We want the mean nearest-neighbour distance of Si3N4 (P6_3/m) to come to 1.7371 Å, give or take 0.0008 Å, and we look for the biaxial strain in the (0001) plane that does this. Each run is a PBEsol calculation in VASP. Our choice is restricted to 0, +0.75, +1.5 and +2.25 %, because these are the only settings at which a run can be done.

Our first calculation is at +1.5 %. It gives 1.7489 Å. So far the result is too high. We know that stretching a crystal usually moves its atoms apart, and this tells us which side to move to. The next setting is +0.75 %, and it gives 1.7444 Å. A straight line through the last two runs reaches the target at about -0.47 %. The nearest setting available is 0 %, and it gives 1.7366 Å. With this, we are within the tolerance of the target, and no further runs are needed.